Calculations with LDA (VWN) in FLEUR were run one candidate at a time to find which of 12 crystals that contain bismuth gives a band gap of 1.9 eV within 0.1 eV. The crystal structures had been relaxed with r2SCAN+D3(BJ) beforehand.

For all candidates, the mean atomic mass was available beforehand, as listed below.

```json
[
  {"candidate": "Bi2S3 (R-3m)", "mean atomic mass (u)": 102.8},
  {"candidate": "BiBrO (P4/nmm)", "mean atomic mass (u)": 101.6},
  {"candidate": "BiSCl (Pnma)", "mean atomic mass (u)": 92.2},
  {"candidate": "Bi2S2ICl (Pmn2_1)", "mean atomic mass (u)": 107.4},
  {"candidate": "BiTeBr (Pnma)", "mean atomic mass (u)": 138.8},
  {"candidate": "BiI (C2/m)", "mean atomic mass (u)": 167.9},
  {"candidate": "BiI (CsCl type)", "mean atomic mass (u)": 167.9},
  {"candidate": "Bi2SeSCl2 (Pmc2_1)", "mean atomic mass (u)": 100.0},
  {"candidate": "LiBiSCl2 (Cmcm)", "mean atomic mass (u)": 63.8},
  {"candidate": "BiSbTe3 (P3m1)", "mean atomic mass (u)": 142.7},
  {"candidate": "Bi4Te4SeS (P2/m)", "mean atomic mass (u)": 145.7},
  {"candidate": "BiSeCl (Pnma)", "mean atomic mass (u)": 107.8}
]
```

The choice was guided by earlier results for crystals that contain bismuth, among which a higher mean atomic mass mostly went with a smaller band gap.

1. The first candidate was BiI (CsCl type), with a band gap of 0.0 eV.
2. To bring the value up, a lower mean atomic mass was needed. BiSCl, at 92.2 u, was calculated and returned 1.7 eV.
3. Too low. The next candidate, LiBiSCl2, had a lower mean atomic mass (63.8 u) and gave 2.2 eV.

The search ended without a match. Based on the results so far and the rule that guided the search, the wanted crystal was expected to have a mean atomic mass between 63.8 u and 92.2 u, but none of the untried candidates fell in that range. The closest result was that of BiSCl, at 1.7 eV.